Calculations with PBEsol in VASP were used to determine at which biaxial strain in the (010) plane the volume per atom of Ni4SiSn3 (Pm) came to 15.10 Å³, within 0.02 Å³. Runs could be performed only at -1.5, 0, +1.5 and +3 %.

The first value obtained, at +1.5 %, was 15.34 Å³. Because stretching a crystal usually gives it more volume, and the value obtained so far was too high, the appropriate next setting was 0 %. It gave 15.22 Å³. A straight line through the last two runs reached the target at about -1.5 %. The nearest available setting was -1.5 %, which gave 15.10 Å³. The result lay within the tolerance of the target, so the search for 15.10 Å³ was complete after three runs.

The complete sequence of runs is summarised in the table that follows.

| strain (%) | volume per atom (Å³) |
|---|---|
| 1.5 | 15.34 |
| 0 | 15.22 |
| -1.5 | 15.10 |